### How the biaxial strain in the (001) plane sets the volume per atom of ZnCd3Se3S (Cm)

At what biaxial strain in the (001) plane does the volume per atom of ZnCd3Se3S (Cm) reach 26.20 Å³, to within 0.03 Å³? Calculations with PBEsol in VASP answer the question. The calculations can only be run at a fixed set of settings, however: 0, +1, +2 and +3 %.

A first calculation at 0 % comes out at 25.79 Å³. At this point the value is too low. It is well established that stretching a crystal usually gives it more volume, so +2 % is the sensible next step. It gives 26.21 Å³.

This falls within the tolerance of the target, and the search ends after two runs. An interpolation between the runs places the exact value of 26.20 Å³ at about +1.95 %.